# Screening crystals that contain oxygen for a given longitudinal speed of sound

This search runs through 9 crystals that contain oxygen one at a time, calculating the longitudinal speed of sound with MACE-MPA-0 in MACE 0.3.16, until one gives 4.6 km/s within 0.1 km/s.

The mean atomic mass of every candidate is already known and is listed below.

| candidate | mean atomic mass (u) |
|---|---|
| GaCuW2O8 (P2) | 52.41 |
| KHf2AlO6 (Fm-3m) | 51.91 |
| Sc7Ga5Ge6O30 (P1) | 32.90 |
| NbGaO4 (I-4m2) | 37.77 |
| PdRh2O4 (spinel) | 53.75 |
| ScBiTeO2 (I4mm) | 82.71 |
| WPbO5 (Pm) | 67.29 |
| ScTaPb2O6 (Amm2) | 73.63 |
| Li2GeSnN2O2 (Pc) | 33.15 |

The search is guided by earlier results for crystals that contain oxygen, in which a higher mean atomic mass mostly came with a lower longitudinal speed of sound.

The calculation for Sc7Ga5Ge6O30 comes first and yields 7.0 km/s. Since the value is above the target, the search moves to a higher mean atomic mass. ScTaPb2O6, at 73.63 u, yields 4.5 km/s. This matches 4.6 km/s within the tolerance. The search ends here.